### Choice of biaxial strain in the (111) plane for a set volume per atom of Li (fcc)

Which biaxial strain in the (111) plane gives Li (fcc) a volume per atom of 21.117 Å³? The tolerance is 0.050 Å³. Runs with PBEsol in Quantum ESPRESSO 7.5 settle this. Only the settings 0, +1, +2 and +3 % are available for runs.

Run one is at 0 %. It gives 20.179 Å³. It is known that stretching a crystal usually gives it more volume. The value reached so far is too low. The next run therefore uses +2 %. Its result is 20.819 Å³. A linear estimate from the last two runs puts the target near +2.9 %. The run is made at +3 %, the closest setting. The result is 21.087 Å³. This is close enough to the target. No further runs are needed.